Among 10 films with (001) faces, one with a band gap of 3.10 eV (tolerance 0.10 eV) is sought. The band gap is calculated candidate by candidate using PBE in Quantum ESPRESSO 7.5.

Previously calculated values of the mean nearest-neighbour distance are as follows for each candidate.

| candidate | crystal structure | film | mean nearest-neighbour distance (Å) |
|---|---|---|---|
| ZrC(001) | rock salt | 11.8 Å | 2.31 |
| SiO2(001) | – | 7 Å, O at the surface | 1.59 |
| ZnSn2O5(001) | Cmcm | 15.6 Å | 2.02 |
| WO2(001) | rutile | 4.1 Å | 1.96 |
| ZnO(001) | rock salt | 10.8 Å | 2.15 |
| YVO4(001) | I4_1/a | 5.7 Å | 1.81 |
| Nb3N5(001) | Cmcm | 10.3 Å | 1.95 |
| SiC(001) | rock salt | 12.2 Å | 2.02 |
| Au(001) | fcc | 4.2 Å | 2.90 |
| CoNi2Si6(001) | Immm | 22.9 Å | 2.32 |

In earlier results for films with (001) faces, those with a larger mean nearest-neighbour distance have mostly had a smaller band gap. This trend, which holds for films with (001) faces, is used to guide the choice.

Starting with SiC(001), the result is 0.00 eV.

Since this lies below the target, the next candidate is SiO2(001), with a smaller mean nearest-neighbour distance of 1.59 Å. It gives 3.56 eV.

This is too high, so a crystal with a larger mean nearest-neighbour distance is tried next: YVO4(001), whose mean nearest-neighbour distance is 1.81 Å. It gives 3.09 eV.

With this result the crystal sought has been found, and the search ends.